This memo tracks a search: for SiO2 (rutile), what strain along [001] under uniaxial stress brings the minimum direct gap to 7.9 eV within 0.1 eV? Each run uses G0W0@PBE in VASP 6.6.1. All structures used here come from an earlier relaxation with PBEsol. The choice is restricted to the settings we can actually run, which are 0, +1.5, +3 and +4.5 %.

Starting point: +4.5 %, which gives 7.5 eV.

The starting run used an end-of-range setting, and the result undershot. Only one side is left to try, so +1.5 % comes next, with a result of 7.9 eV. The search ends here, since this is within the tolerance. Total: two runs.